# Adjusting the biaxial strain in the (001) plane until W2MoO9 (Cmmm) has the required strain normal to the plane

I looked for the biaxial strain in the (001) plane at which the strain normal to the plane of W2MoO9 (Cmmm) hits 0.05 % (tolerance 0.01 %), using MACE-MPA-0 in MACE 0.3.16. Runs are only available at -1, -0.5, +0.5 and +1 %.

First run at +0.5 %, result -0.06 %. Since a crystal that is stretched in a plane usually gets thinner across it and the value so far is too low, -1 % is the next setting to try. It gives 0.11 %.

The last two runs, joined by a straight line, put the target near -0.47 %. The closest available, -0.5 %, gives 0.05 %. That is close enough, so the search stops after three runs.